## Finding the biaxial strain in the (0001) plane that gives Hf9W4S (P6_3/mmc) a chosen mean nearest-neighbour distance

At which biaxial strain in the (0001) plane does the mean nearest-neighbour distance of Hf9W4S (P6_3/mmc) come to 2.744 Å, within 0.001 Å? We determine this with MACE-MPA-0 in MACE. The available settings are -2, -1, 0, +1 and +2 %, and no others.

We start at 0 % and obtain 2.728 Å.

The current result is too low. It is known that stretching a crystal usually moves its atoms apart. The search accordingly steps to +2 %, where the value becomes 2.744 Å.

This is close enough to the target of 2.744 Å, which ends the search after two runs.